The question here is which of 13 crystals of space group Cmm2 reaches a bulk modulus of 116.3 GPa, give or take 7.0 GPa. We calculated the bulk modulus one candidate at a time, using PET-OMat-S in UPET 0.3.1. Earlier calculations give us the formation energy of each candidate, listed in the following table.

| candidate | formation energy (eV/atom) |
|---|---|
| Si5Sn2Pb | 0.238 |
| VFe7B4 | -0.340 |
| Nb3W4Mo | -0.016 |
| Ca3CdI2N2 | -0.843 |
| Co7Ru | 0.074 |
| Al2Ga2SbAs3 | -0.316 |
| KEuCu5Pd5 | -0.209 |
| Al2Ga2Sb3P | -0.194 |
| Ca2MgZnI2N2 | -0.767 |
| Ta2WMoSi8 | -0.397 |
| Na3LiBr2Cl2 | -1.767 |
| Ta5W3 | -0.034 |
| Cu5Ir3 | 0.100 |

To pick candidates, we used a trend from earlier results for crystals of space group Cmm2. There, a higher formation energy mostly comes with a higher bulk modulus.

For Cu5Ir3, our first candidate, we get a bulk modulus of 197.9 GPa. The result is too high. Ta2WMoSi8, with a formation energy of -0.397 eV/atom, is a candidate with a lower formation energy, and it gives 191.0 GPa. This is higher than we want, so we went to Ca3CdI2N2, whose formation energy of -0.843 eV/atom is lower. We get 30.8 GPa. Drawing a straight line through the two latest results, we expect the target near a formation energy of -0.605 eV/atom. The closest remaining candidate is Ca2MgZnI2N2 at -0.767 eV/atom, which gives 37.5 GPa. That is where we had to stop. Our results and the search rule point to a formation energy somewhere between -0.767 eV/atom and -0.397 eV/atom, and none of the candidates left on the list sits in that range. Ta2WMoSi8 came closest, with 191.0 GPa.